This search looked for the pressure that brought the minimum direct gap of Sr2HfSnO6 (P4/mmm) to 4.999 eV, with a tolerance of 0.020 eV, using HSE06@PBE in GPAW. Structural relaxation had been done earlier with PBEsol, and those structures were used as input. Only the settings 0, 2, 4 and 6 GPa were available for the runs.

The search began at 0 GPa, which gave 4.864 eV. A value that was too low came from the first run, which had used the setting at the end of the range. The search therefore continued with 2 GPa on the only side left, and this run gave 5.005 eV.

With the result within the tolerance around the target of 4.999 eV, the search was complete after two runs. Interpolating between the runs, exactly 4.999 eV would have been reached at about 1.91 GPa.